Using Quantum ESPRESSO 7.5 and PBEsol, a series of runs was performed on TaVN2 (Imm2) to locate the thickness of a film with (100) faces at which its work function equals 4.327 eV within 0.002 eV. Only the following settings can be computed: 4.3, 5.7, 7.1 and 8.5 Å.

Starting at 8.5 Å, the calculation returns 4.333 eV.

With the first run at the outermost setting and its value too high, only settings on the opposite side are left to consider. The next run, at 5.7 Å, gives 4.287 eV.

As 5.7 Å and 8.5 Å enclose the target, the search continues at 7.1 Å, where the value is 4.327 eV.

As this lies within the tolerance around the target value, 4.327 eV, the search stops here after three runs.